This section searches 10 crystals that contain silver for one with a mean nearest-neighbour distance of 2.48 Å. A deviation of 0.02 Å is allowed. Each candidate is calculated separately with r2SCAN in GPAW 26.7.0.

The table below shows the known mean atomic mass of each candidate.

\begin{tabular}{lr}
\hline
candidate & mean atomic mass (u) \\
\hline
InCu3Ag2Sn2 (Pm) & 94.83 \\
Cs2RbAgF6 (Fm-3m) & 57.31 \\
Ga2AgAsSeS (C222\_1) & 72.21 \\
Cu3Ag3Sn2 (R3m) & 93.96 \\
Cu2AgGe (Heusler) & 76.90 \\
TaAgO3 (cubic perovskite) & 67.36 \\
AlCu2Ag (R3m) & 65.49 \\
Ag2O (antifluorite) & 77.25 \\
AgGaS2 (Pmn2\_1) & 60.43 \\
In3CuAg2Sn2 (Pm) & 107.65 \\
\hline
\end{tabular}

The choice of candidate follows earlier results. For crystals that contain silver, the mean atomic mass and the mean nearest-neighbour distance mostly rise together.

The search begins with TaAgO3. Its mean nearest-neighbour distance is 2.14 Å.

Since the value is too low, the search moves to a higher mean atomic mass. The next candidate is InCu3Ag2Sn2, with 94.83 u. It gives 2.65 Å.

This is too high. The next choice is Ag2O, which has a lower mean atomic mass of 77.25 u. Its result is 2.47 Å.

The target of 2.48 Å is met within the tolerance. The search over crystals took three runs.